At what thickness of a film with (001) faces does the work function of In (bcc) reach 4.031 eV, within 0.020 eV? Calculations with PBE in GPAW 26.7.0 were used to find out. Bear in mind that we can only look at 5.7, 9.5, 13.3 and 17.1 Å, since those are the settings for which runs can be done here.

The first run, at 17.1 Å, gives 3.667 eV.

The first run sat at one end of the available settings and its value came out too low. That leaves only the settings on one side, so the next run uses 13.3 Å, which gives 3.803 eV.

Still short of the target, though in the right direction. A run further along, at 5.7 Å, yields 4.026 eV.

That meets the target within the tolerance, which ends the search after three runs.